Which of 8 crystals of space group R3m that contain chlorine has a shear modulus of 5.89 GPa, within 0.50 GPa? We calculate the shear modulus one candidate at a time with PBEsol in the unnamed code. The formation energy of each candidate is known from earlier calculations and is listed in the following table.

```
candidate    formation energy (eV/atom)
Pb2ClF3                         -2.0282
Cd2SbCl                         -0.2600
Cd2PCl                          -0.3444
Sr2ClF3                         -3.5647
Ca2ClF3                         -3.5479
Cs2TiBr3Cl3                     -1.8131
Ba2ClF3                         -3.5441
K2BrClO6                        -0.7753
```

For crystals of space group R3m that contain chlorine, earlier results indicate that the shear modulus is mostly lower where the formation energy is higher, and the search made use of this. For the first candidate, Ba2ClF3, the calculation gives 13.60 GPa. This is too high, so a crystal with a higher formation energy comes next: Cs2TiBr3Cl3, whose formation energy is -1.8131 eV/atom. It gives 6.05 GPa. With 6.05 GPa, Cs2TiBr3Cl3 meets the target of 5.89 GPa, and the search ends after two runs.